Problem: among 16 crystals that contain oxygen, find one with a mean nearest-neighbour distance within 0.0200 Å of 1.9389 Å. Method: PBEsol, in VASP, calculating one candidate after another. The table below lists the candidates with their mean atomic mass, which is already known.

| candidate | structure | mean atomic mass (u) |
|---|---|---|
| TiSiSn2O8 | P-1 | 36.8 |
| Mg3Zn2O5 | C2/m | 28.4 |
| RbK3Hg2O4 | Amm2 | 66.8 |
| Mg2ZrTiO6 | R3 | 28.4 |
| V3O5 | C2/c | 29.1 |
| TiSi2SnO8 | P-4m2 | 29.2 |
| SrCaPb2O6 | I-42m | 63.8 |
| Ba2FeWO6 | Fm-3m | 61.0 |
| Ti2MnPdO6 | R3 | 35.3 |
| Ca3WO6 | P2_1/c | 40.0 |
| Ba2FeSnO6 | Fm-3m | 54.5 |
| SnCO4 | C2 | 32.5 |
| BiBrO | Pnma | 101.6 |
| Mg2CuO3 | P-3m1 | 26.7 |
| WBi2O6 | Aea2 | 77.5 |
| SnSiO3 | R-3 | 39.0 |

For crystals that contain oxygen, earlier results suggest that the mean nearest-neighbour distance tends to be larger when the mean atomic mass is higher. We let this guide the search. For the first candidate, SrCaPb2O6, we obtain a mean nearest-neighbour distance of 2.2288 Å. This is too high, so we turn to a crystal with a lower mean atomic mass: Ti2MnPdO6, with 35.3 u. It gives 1.9300 Å. We have found the crystal we were looking for, which ends the search.